Which of the crystals that contain selenium reaches the wanted Grüneisen parameter

This search goes through 13 crystals that contain selenium to find a Grüneisen parameter of 1.00, within 0.04. One candidate is calculated at a time, using r2SCAN in VASP. The table below gives the shear modulus of every candidate, taken from earlier calculations.

```
candidate           shear modulus (GPa)
InCuSe2 (I-42d)                      23
SiSe2 (I-42d)                        17
Mg4Te3Se (P-43m)                     15
Ca5Se4S (Immm)                       37
GaCuSe2 (I-42d)                      32
Mg2TeSe (I-42d)                      16
MgSe (R3m)                           18
Ba5Se4S (Immm)                       23
Cu3AsSe4 (P-43m)                     23
GaInCu2Se4 (I-4)                     27
InSe (Pnnm)                          18
ZrSe (WC type)                       78
MgSe (zinc blende)                   18
```

The search relies on a trend seen in earlier results for crystals that contain selenium. Those with a higher shear modulus mostly have a larger Grüneisen parameter.

The search starts with InCuSe2, which gives 0.93.

That is too low, so the next candidate has a higher shear modulus: GaInCu2Se4, with 27 GPa. It gives 1.01.

This crystal meets the target, which ends the search after two runs.